Here the goal is a volume per atom of 23.876 Å³ for KNaAl2Ge2 (P4mm), within 0.200 Å³, and the setting to vary is pressure. All runs use optB86b-vdW in VASP. The available runs are at 0, 2, 4, 6 and 8 GPa, and computing at any other setting was not possible.

The first run, at 8 GPa, gives 20.048 Å³. The value so far is too low. Since pressure lowers the volume per atom, the next setting to try is 6 GPa, which gave 20.673 Å³. Still short of the target after a step the right way, so the run goes on to 4 GPa. It gives 21.417 Å³. Right direction, not far enough. Going further to 0 GPa gives 23.759 Å³. That is within tolerance of the target, so the search stops here.